Which of the crystals of space group Amm2 has the wanted formation energy

12 crystals of space group Amm2. Looking for a formation energy of -0.910 eV/atom (within 0.100 eV/atom). One calculation per candidate, r2SCAN in VASP. Below is the mean nearest-neighbour distance for every candidate, taken from earlier calculations.

```
candidate     mean nearest-neighbour distance (Å)
ZrTiAl4O10                                 1.8664
Ta3W2N5                                    2.2111
Zr3TiO8                                    2.0072
TaMoSi3Ge                                  2.6550
Al2Ga2SbP3                                 2.4029
Ag3Sn4                                     2.9740
Ba4Bi2PN                                   3.0042
K2TaBiO6                                   2.1553
Al4SbAs3                                   2.4860
Mn5FeSi2                                   2.5216
Mg4GaInAg2S8                               2.4070
AlIn2BSb2As2                               2.4302
```

Among crystals of space group Amm2, earlier results link a larger mean nearest-neighbour distance to a higher formation energy in most cases. The choice follows this.

Started with Mn5FeSi2. Got -0.173 eV/atom. Over target, so smaller mean nearest-neighbour distance next. Candidate Al2Ga2SbP3, mean nearest-neighbour distance 2.4029 Å. Result: -0.463 eV/atom. Linear estimate for mean nearest-neighbour distance: 2.2199 Å. Ta3W2N5 is closest among those left, with 2.2111 Å. Value -0.881 eV/atom. So this crystal meets the target of -0.910 eV/atom. Search finished after three runs.